The question is at which strain along [001] under uniaxial stress the transverse strain of GaBi (zinc blende) reaches -0.555 %, within 0.050 %. Calculations with r2SCAN in the unnamed code answer it. No runs can be made at settings other than -1.6, -0.8, +0.8 and +1.6 %.

The first setting is -1.6 %. It yields 0.548 %. Status: the value is too high. Known relation: a crystal that is stretched in one direction usually shrinks across it. Next setting: +0.8 %. Result: -0.264 %. A linear estimate from the last two runs gives about +1.66 %. The closest setting available is +1.6 %. The run there gives -0.523 %. This lies within the tolerance. The search ends after three runs.

Every run described above appears in the next table. The order matches the order of the calculations.

| strain (%) | transverse strain (%) |
|---|---|
| -1.6 | 0.548 |
| 0.8 | -0.264 |
| 1.6 | -0.523 |